# Screening effective hole masses of crystals that contain tin

Goal: find, among 13 crystals that contain tin, a crystal whose effective hole mass is 1.855 mₑ within 0.070 mₑ. Calculations use PBEsol in VASP, one candidate at a time.

The table below collects the minimum direct gap of each candidate, known from previous calculations.

| candidate | minimum direct gap (eV) |
|---|---|
| ZrHfSnPb3O9 (Pm) | 2.84 |
| WSnH2O6 (R-3) | 2.59 |
| Hf2SiSnO8 (P-1) | 2.95 |
| ZnSnBr6 (R-3) | 0.85 |
| Zr2SiSnO8 (Pmmm) | 1.62 |
| Ca2TiSnO6 (Amm2) | 3.52 |
| ZnSnN2 (R-3m) | 0.72 |
| Mg2HfSnO6 (R3) | 3.45 |
| TiSn3O6 (P4/mmm) | 1.24 |
| CsRbSn2Pb2O7 (P3) | 2.87 |
| HfSiSn2O8 (P2/m) | 2.05 |
| Ge2SnO4 (Pbam) | 1.92 |
| Mg2GeSnP4 (I-4) | 1.48 |

Earlier results for crystals that contain tin show that those with a larger minimum direct gap mostly have a larger effective hole mass. This guides the choice among the candidates.

For HfSiSn2O8, the first candidate, the calculated effective hole mass is 1.776 mₑ. The result lies below the target, so the search moves to a larger minimum direct gap. WSnH2O6, at 2.59 eV, gives 1.103 mₑ. The result for WSnH2O6 moved away from the target, against the rule of thumb, so minimum direct gap is not all that counts. The search goes on. With the value too low, Mg2HfSnO6 comes next for its larger minimum direct gap of 3.45 eV, and it gives 1.826 mₑ. That matches the target within tolerance, and the search ends with this crystal.